One candidate at a time, the density of 8 crystals that contain sulfur is calculated with PBE+rVV10 in VASP until one lies within 0.100 g/cm³ of 4.042 g/cm³.

The table below lists the mean atomic mass, already known, for each candidate.

| candidate | structure | mean atomic mass (u) |
|---|---|---|
| ZnS | wurtzite | 49 |
| HgS | zinc blende | 116 |
| PtS2 | CdI2 type | 86 |
| TaS2 | P6_3/mmc | 82 |
| HfS2 | CdI2 type | 81 |
| CdS | wurtzite | 72 |
| TaS2 | CdI2 type | 82 |
| TmS | rock salt | 100 |

The choice draws on earlier results for crystals that contain sulfur: those with a higher mean atomic mass mostly show a higher density. For TaS2 (P6_3/mmc), the first candidate, the density comes out as 6.921 g/cm³. The value lies above the target, so the search turns to a lower mean atomic mass and takes CdS, at 72 u. This gives 4.667 g/cm³. Too high. Next comes ZnS, whose mean atomic mass is lower, at 49 u, and its result is 4.061 g/cm³. Here the search stops, since this crystal meets the target within the tolerance.